Finding the biaxial strain in the (0001) plane that gives ZnSiO3 (R32) a chosen band gap

For ZnSiO3 (R32), the question is which biaxial strain in the (0001) plane brings the band gap to 2.66 eV within 0.02 eV. Calculations with PBE in VASP were used to find out. For this part of the report, the only settings that could be modelled were -1, 0, +1 and +2 %.

I started at 0 %, which gives 2.96 eV. The value is above the target, but with only one result the direction is unclear, so I tried -1 % next, which gives 3.09 eV.

The last two runs, joined by a straight line, point to about +2.3 %. At +2 %, the closest setting to that, the value is 2.66 eV. As this falls within the tolerance, no further runs were needed.